For Co2CuAg3Sn2 (Amm2), we search for the strain along [100] under uniaxial stress that gives a net spin moment per atom of 0.312 μB, within 0.003 μB, using PBEsol as implemented in the unnamed plane-wave code. We compute this quantity only at -3, -1.5, 0, +1.5 and +3 %.

Starting at 0 %, we obtain a value of 0.295 μB.

This is too low, and a single run does not show which way to go, so we add a second run at -3 %, which gives 0.229 μB.

The value departs further from the target, so the next run lies on the opposite side, at +1.5 %. It yields 0.304 μB.

Since the step points in the right direction but is too small, the next run is at +3 %. It yields 0.312 μB.

The result meets the tolerance, and no further runs are needed.